### Search over biaxial strain in the (001) plane for a set mean nearest-neighbour distance in Mg2Cd2Te3Se (C2)

This entry looks for the biaxial strain in the (001) plane at which Mg2Cd2Te3Se (C2) has a mean nearest-neighbour distance of 2.688 Å, within 0.001 Å. The runs use PET-MAD-S 1.6 in UPET. Runs are available only at -1.5, -1, -0.5 and 0 %.

The first calculation is done at 0 %. It gives 2.692 Å. The last result was too high. The choice of the next setting follows from the fact that stretching a crystal usually moves its atoms apart. That setting is −0.5 %. It yields 2.689 Å. The result meets the target within the tolerance. No further runs are needed.